Target surface energy: 0.7 J/m², within 0.1 J/m². Candidates: 9 films with (10-11) faces. Calculated one by one, PET-OMat-S, UPET 0.3.1. Below is the mean nearest-neighbour distance for every candidate, taken from earlier calculations.

| candidate | crystal structure | film | mean nearest-neighbour distance (Å) |
|---|---|---|---|
| NbCo6Ge6(10-11) | P6/mmm | 7.5 Å | 2.42 |
| Co6MoSi6(10-11) | P6/mmm | 11.0 Å | 2.33 |
| Sb3Te2(10-11) | R-3m | 10.9 Å | 2.98 |
| Mn4Cu(10-11) | R-3m | 4.2 Å | 2.31 |
| Ta6V7(10-11) | R-3m | 8.5 Å | 2.58 |
| NbFe6Ge6(10-11) | P6/mmm | 3.8 Å | 2.40 |
| Cu3Pd2(10-11) | R-3m | 4.7 Å | 2.46 |
| Ag2Au(10-11) | CdI2 type | 12.0 Å | 2.90 |
| NaHg2(10-11) | P6/mmm | 10.7 Å | 3.12 |

Earlier results on films with (10-11) faces: as the mean nearest-neighbour distance rises, the surface energy mostly falls. A larger mean nearest-neighbour distance usually means a lower surface energy. This guides which candidate to try.

1. Started with Ta6V7(10-11). Got 2.6 J/m².
2. Over target, so larger mean nearest-neighbour distance next. Candidate NaHg2(10-11), mean nearest-neighbour distance 3.12 Å. Result: 0.2 J/m².
3. Linear estimate for mean nearest-neighbour distance: 3.01 Å. Sb3Te2(10-11) is closest among those left, with 2.98 Å. Value 0.3 J/m².
4. Too low a result points to a smaller mean nearest-neighbour distance, and Ag2Au(10-11), at 2.90 Å, is calculated next, yielding 0.7 J/m².

This is the one. We stop here.